Finding the strain along [001] under uniaxial stress that gives SiGe (Pm) a target mean nearest-neighbour distance

For SiGe (Pm), the strain along [001] under uniaxial stress giving a mean nearest-neighbour distance of 2.385 Å within 0.001 Å is sought through PBEsol calculations in GPAW 26.7.0. Within this study, simulations are restricted to -3, -2, -1 and 0 %.

Starting from -3 %, the result is 2.369 Å. The value so far is too low. Since stretching a crystal usually moves its atoms apart, the next run uses -1 % and gives 2.380 Å. Next comes 0 %, the setting closest to the linear estimate of about -0.1 %. It gives 2.385 Å. Agreement with the target of 2.385 Å is within the tolerance, which concludes the search after three runs.